## Finding the biaxial strain in the (100) plane that gives CuSn3O4 (P4mm) the right volume per atom

Calculations with PBE+D3(BJ) in VASP are used to track down the biaxial strain in the (100) plane at which the volume per atom of CuSn3O4 (P4mm) comes to 16.48 Å³, allowing a margin of 0.04 Å³. Because runs can only be performed at -2.4, -1.6, -0.8 and 0 %, the question comes down to choosing among these settings.

A first calculation at 0 % yields 16.96 Å³.

So far the result is too high. Physics offers a guide here: stretching a crystal usually gives it more volume. Following that hint, the next run uses -0.8 % and yields 16.72 Å³.

A straight line through the last two runs reaches the target at about -1.60 %. The nearest available setting is -1.6 %, which gives 16.48 Å³.

With that, the target of 16.48 Å³ is met within the tolerance, and three runs turned out to be enough.